The goal is the share of Hg replaced by Cd at which CaHg (CsCl type) has a Debye temperature of 190 K, to within 2 K. Each run uses PET-OMAD-S in UPET. Only 0, 33.3, 66.7 and 100 % are open to calculation.

A first calculation at 66.7 % gives 210 K. That is too high. One run does not show which way to go, so we try 33.3 %. This gives 197 K. A straight line through the last two results points to 15 %. The nearest setting we can use is 0 %. It gives 189 K. The target is 190 K, and this result lies within the tolerance. We stop here.

The following table gathers the runs above in the order made.

| share replaced (%) | elastic Debye temperature (K) |
|---|---|
| 66.7 | 210 |
| 33.3 | 197 |
| 0 | 189 |